Screening films that contain gallium by electron affinity

Which of 10 films that contain gallium has an electron affinity of 3.675 eV, within 0.040 eV? The electron affinity is calculated with r2SCAN in VASP 6.6.1, one candidate at a time. From earlier calculations, the band gap is already known for each candidate:

| candidate | crystal structure | film | band gap (eV) |
|---|---|---|---|
| GaAs(110) | zinc blende | 6.0 Å | 0.517 |
| GaAlAs2(010) | Cm | 4.0 Å | 2.207 |
| GaIn2P3(010) | Imm2 | 18.2 Å | 1.414 |
| GaIn2AsP2(010) | Cc | 6.2 Å | 0.789 |
| Al4GaSb4As(010) | Cm | 6.5 Å | 0.363 |
| AlGaAsP(11-20) | P3m1 | 9.8 Å | 1.719 |
| AlGa4Sb5(100) | Imm2 | 4.3 Å | 1.276 |
| Ga2GeS(110) | I-42d | 11.9 Å | 1.167 |
| GaCuSe2(110) | I-42d | 4.0 Å | 2.303 |
| Ga3Sb2P(100) | Imm2 | 8.3 Å | 1.069 |

The choice is guided by earlier results for films that contain gallium, where a smaller electron affinity is mostly found together with a larger band gap.

As a first candidate, Ga3Sb2P(100) gives 3.930 eV.

Too high. A larger band gap is needed, so GaIn2P3(010) (1.414 eV) is next, giving 3.861 eV.

With the value above the target, AlGaAsP(11-20) is chosen for its larger band gap of 1.719 eV. It yields 3.826 eV.

Since the result is too high, we pick a crystal with a larger band gap, namely GaAlAs2(010) (2.207 eV), and get 3.655 eV.

Here the search ends, since this is the crystal we wanted.